**Screening crystals that contain platinum for a target volume per atom**

We search 13 crystals that contain platinum for a volume per atom of 22.3 Å³, allowing 0.5 Å³. The candidates are calculated one after another with PBE, using the unnamed code. The following table gives the known mean atomic mass for each candidate.

| candidate | structure | mean atomic mass (u) |
|---|---|---|
| Pt3RhO8 | P2/m | 68 |
| GaHg2PtPb2 | R-3m | 180 |
| Al4NiAgPt2 | Amm2 | 83 |
| PdPtTe2 | P-3m1 | 139 |
| Ni5Pt3Si8 | Cm | 69 |
| Ba2AuPtAs2 | P-6m2 | 136 |
| MnFe2CoNi2Pt2 | C2/m | 92 |
| In2PdPt | C2/m | 133 |
| Pt4Si3Ge | Pm | 117 |
| Pd2Pt2SiGe | P-6m2 | 117 |
| Al3CoNiPt | C2/m | 66 |
| Cu2Pt | I4/mmm | 107 |
| MnCoPd3Pt3 | P-4m2 | 127 |

For crystals that contain platinum, earlier results show that mean atomic mass and volume per atom mostly rise together: a higher mean atomic mass usually means a larger volume per atom. The choice follows from this.

First, Ni5Pt3Si8 is calculated. The result is 13.5 Å³.

The result is below the target. We therefore turn to a crystal with a higher mean atomic mass, namely MnCoPd3Pt3 (127 u), and obtain 14.8 Å³.

The value falls short of the target, which points to a crystal with a higher mean atomic mass. GaHg2PtPb2 has 180 u, and its calculation gives 26.4 Å³.

The value exceeds the target, which points to a crystal with a lower mean atomic mass. PdPtTe2 has 139 u, and its calculation gives 22.2 Å³.

No further crystals need to be checked, since this one is within the tolerance of the target.